# A target transverse speed of sound among crystals that contain rubidium

The aim is to find, among 9 crystals that contain rubidium, one with a transverse speed of sound of 1.70 km/s, to within 0.05 km/s. The transverse speed of sound is calculated with PBEsol in Quantum ESPRESSO, one candidate at a time. The candidates are listed below with their mean atomic mass, which is already known.

<table>
<tr><th>candidate</th><th>structure</th><th>mean atomic mass (u)</th></tr>
<tr><td>Rb2IBr</td><td>P4/mmm</td><td>94.44</td></tr>
<tr><td>RbYO2</td><td>R-3m</td><td>51.59</td></tr>
<tr><td>CsRbCu2O4</td><td>Amm2</td><td>51.18</td></tr>
<tr><td>RbCdBr3</td><td>cubic perovskite</td><td>87.52</td></tr>
<tr><td>CsRb3I4</td><td>Pm-3m</td><td>112.11</td></tr>
<tr><td>RbBr</td><td>rock salt</td><td>82.69</td></tr>
<tr><td>RbMnF3</td><td>cubic perovskite</td><td>39.48</td></tr>
<tr><td>RbLaO2</td><td>R-3m</td><td>64.09</td></tr>
<tr><td>RbNa3Br4</td><td>Pm-3m</td><td>59.26</td></tr>
</table>

For crystals that contain rubidium, earlier data link a higher mean atomic mass to a lower transverse speed of sound in most cases, and this steers the selection.

First comes RbMnF3. Its transverse speed of sound is 2.64 km/s. As the value is above the target, RbLaO2 is chosen next for its higher mean atomic mass of 64.09 u. It yields 2.58 km/s. The last result is too high, so a crystal with a higher mean atomic mass comes next: RbCdBr3, at 87.52 u. It gives 1.67 km/s. The result is close enough to the target, and the search among crystals stops here.